Which of the crystals of two elements has the wanted Young's modulus

Among 9 crystals of two elements, I searched for a Young's modulus of 67 GPa within 7 GPa, running PET-OMAD-S in UPET 0.3.1 for one candidate at a time.

For reference, here is the volume per atom of every candidate, taken from earlier calculations:

| candidate | structure | volume per atom (Å³) |
|---|---|---|
| SrGe2 | CdI2 type | 24.668 |
| NbP | WC type | 15.534 |
| NbAs2 | C2/m | 17.766 |
| TiW6 | Fmmm | 15.697 |
| AgPt | P4/mmm | 15.655 |
| ZrBe | C2/m | 15.772 |
| InPd3 | Cu3Au type | 15.638 |
| RhTe | NiAs type | 19.689 |
| Li3As | P6_3/mmc | 15.743 |

Among crystals of two elements, a larger volume per atom has mostly gone with a lower Young's modulus in earlier results, so the search uses that.

The first run, for NbAs2, gives 186 GPa.

Since the value is too high, a larger volume per atom is needed. SrGe2, with 24.668 Å³, gives 66 GPa.

That is close enough to 67 GPa to be within the tolerance, so this crystal is the one sought.